Searching crystals that contain indium for a given minimum direct gap

This brief searches 11 crystals that contain indium for one whose minimum direct gap is 1.71 eV, to within 0.05 eV. Each candidate is calculated in turn with PBEsol, using Elk 10.4.9. Each candidate is listed here with its mean atomic mass, which needs no new calculation.

```
candidate          mean atomic mass (u)
Al2In2SeS3 (Pm)                    57.3
GaInCu2O4 (P-3m1)                  47.0
YScInN3 (P3m1)                     48.5
GaInAsP (P3m1)                     72.6
GaInP2 (P3m1)                      61.6
GaIn2P3 (I-4m2)                    65.4
InP (wurtzite)                     72.9
Sc3In2N5 (R-3m)                    43.5
Al2InAs3 (Imm2)                    65.6
ScInN2 (P3m1)                      46.9
AlInAsP (Pmm2)                     61.9
```

Earlier results indicate that, for crystals that contain indium, the minimum direct gap is mostly smaller where the mean atomic mass is higher. The choice of candidates follows this pattern.

1. The search begins with AlInAsP. Its minimum direct gap is 1.02 eV.
2. The result lies below the target. The next candidate therefore has a lower mean atomic mass: YScInN3, at 48.5 u, which gives 1.98 eV.
3. Too high. A higher mean atomic mass should help, so Al2In2SeS3 (57.3 u) comes next and yields 1.72 eV.

This crystal is the one that was looked for, and the search ends here.